To establish the biaxial strain in the (001) plane at which the mean nearest-neighbour distance of B3AsN2 (I-4m2) equaled 1.702 Å to within 0.002 Å, a series of PBE calculations was run in VASP 6.6.1. Only the settings -1.6, -0.8, 0, +0.8 and +1.6 % were available for the calculations.

The search began at 0 %, which gave 1.711 Å. It is known that stretching a crystal usually moves its atoms apart. As the current value was too high, −0.8 % was tried next and yielded 1.703 Å. The target of 1.702 Å was thus met within the tolerance, and no further runs were made.